Which of 10 crystals of three elements had a transverse speed of sound of 3.207 km/s, within 0.060 km/s? We calculated one candidate after another with PBEsol in GPAW 26.7.0. Each candidate's volume per atom, taken from earlier calculations, is given in the table.

```
candidate     structure  volume per atom (Å³)
ZrPdSn     half-Heusler                 20.89
ScTaO4             Cmmm                 11.82
TaNbGa6          P4/mmm                 15.54
Li6BiSb            Pmmn                 17.90
Al2InAs3           Imm2                 24.49
Ba4TeSe3          Pm-3m                 37.24
MgSnAs2           I-42d                 27.50
CsLiS          P6_3/mmc                 26.98
Ta3Si2Ge4          C222                 15.35
KNa2Bi          Heusler                 30.04
```

The choice was guided by earlier results for crystals of three elements: a larger volume per atom mostly went with a lower transverse speed of sound. The first candidate was KNa2Bi, with a transverse speed of sound of 1.722 km/s. The result was below the target, so ScTaO4 came next, at a smaller volume per atom of 11.82 Å³. It gave 3.757 km/s. The linear estimate pointed to a volume per atom of about 16.74 Å³. Among the remaining candidates, Li6BiSb was nearest with 17.90 Å³, and it gave 2.407 km/s. A linear estimate from the last two results gave a volume per atom of about 14.30 Å³. The closest remaining candidate was Ta3Si2Ge4 (15.35 Å³), which gave 3.457 km/s. A straight line through the last two results put the target at a volume per atom of about 15.96 Å³. Of those left, TaNbGa6 came nearest, at 15.54 Å³, and gave 3.208 km/s. This crystal was the one sought, which ended the search.